We want a crystal among 14 point defects in crystals that contain germanium whose maximum gap near the Fermi level is 3.97 eV to within 0.10 eV. Each candidate is calculated separately with r2SCAN in VASP 6.6.1. From earlier calculations, the candidates have the following distances to the site's neighbours:

<table>
<tr><th>candidate</th><th>crystal structure</th><th>defect</th><th>mean distance to neighbours (Å)</th></tr>
<tr><td>GeC7</td><td>P-43m</td><td>Sn-doped, cell of 64 atoms</td><td>1.9253</td></tr>
<tr><td>Si7Ge</td><td>Cm</td><td>3.57% Mg</td><td>2.5617</td></tr>
<tr><td>SiGe2</td><td>P3m1</td><td>Sb-doped, cell of 24 atoms</td><td>2.6088</td></tr>
<tr><td>SiGe5N8</td><td>I-4</td><td>12.5% S</td><td>2.2209</td></tr>
<tr><td>MgGeP2</td><td>I-42d</td><td>25% Ag</td><td>2.4901</td></tr>
<tr><td>Si3Ge5Sn2</td><td>C2</td><td>6.67% C</td><td>2.1317</td></tr>
<tr><td>SiGe7</td><td>P-4m2</td><td>P-doped, cell of 32 atoms</td><td>2.3829</td></tr>
<tr><td>Si5Ge6Sn</td><td>Pm</td><td>Sb-doped, cell of 24 atoms</td><td>2.6086</td></tr>
<tr><td>Ge3N4</td><td>Fd-3m</td><td>6.25% Cl</td><td>2.4903</td></tr>
<tr><td>Si3Ge4Sn</td><td>Cm</td><td>8.33% B</td><td>2.1578</td></tr>
<tr><td>Si3Ge</td><td>Pmma</td><td>12.5% P</td><td>2.3458</td></tr>
<tr><td>HfGeSn2O8</td><td>Immm</td><td>Al-doped, cell of 24 atoms</td><td>1.9574</td></tr>
<tr><td>SiGeO4</td><td>P-42_1m</td><td>Ga-doped, cell of 24 atoms</td><td>1.9357</td></tr>
<tr><td>SiGeN2O</td><td>Cc</td><td>16.7% Ga</td><td>1.8706</td></tr>
</table>

Among point defects in crystals that contain germanium, a larger distance to the site's neighbours has mostly gone with a smaller maximum gap near the Fermi level in earlier results, and the search uses this.

The search starts with SiGe5N8 with 12.5% S, which yields 0.94 eV.

The result lies below the target. A crystal with a smaller distance to the site's neighbours comes next, SiGeN2O with 16.7% Ga (1.8706 Å), and gives 4.02 eV.

This crystal is the match, and the search concludes.